For CaF2 (fluorite), the share of Ca replaced by Mg is varied until the mean nearest-neighbour distance comes to 2.2079 Å, within 0.0100 Å. The calculations use PBE in VASP 6.6.1. The available settings are 0, 25, 50, 75 and 100 %, and runs at any other setting are not possible.

Starting at 0 % gives 2.3883 Å. The value from the first run, taken at a range limit, exceeds the target. The search continues on the one open side with 25 %, which gives 2.2799 Å.

From the last two runs, a linear estimate gives roughly 42 %. The closest setting that can be used is 50 %. It yields 2.2450 Å. A straight line through the last two runs reaches the target at about 77 %. The nearest available setting is 75 %, which gives 2.2064 Å. That meets the target of 2.2079 Å. Search complete.